At which strain along [010] under uniaxial stress does the band gap of Ba2SI2 (Ibam) equal 3.58 eV, within 0.01 eV? The question is answered by HSE06@PBE calculations in GPAW 26.7.0. The structures used here had been relaxed previously with a separate method, PBE. Calculations can be carried out only at the following settings: -3, -1.5, 0, +1.5 and +3 %.

Starting at 0 %, the calculation gives 3.69 eV. The result exceeds the target, but one run does not indicate the direction of change. A second run at +3 % gives 3.58 eV. This satisfies the tolerance. In total the search comprised two runs.